## Finding the biaxial strain in the (100) plane that gives CuBSe2 (I-42d) a chosen minimum direct gap

I tried to determine the biaxial strain in the (100) plane at which CuBSe2 (I-42d) reaches a minimum direct gap of 1.370 eV, allowing a deviation of 0.007 eV. All runs were done with PBEsol in VASP 6.6.1. The settings available to me were -0.5, 0, +0.5 and +1 %, and no others.

My first run, at +0.5 %, gave 1.391 eV. Since the result was too high and a single run did not show the direction, I ran a second calculation at 0 %, which gave 1.356 eV. I found no setting that works. The neighbouring settings 0 % and +0.5 % give results on either side of 1.370 eV, yet both are outside the tolerance. Of the two, 0 % comes closest with 1.356 eV, and a linear estimate puts the target at about +0.20 %.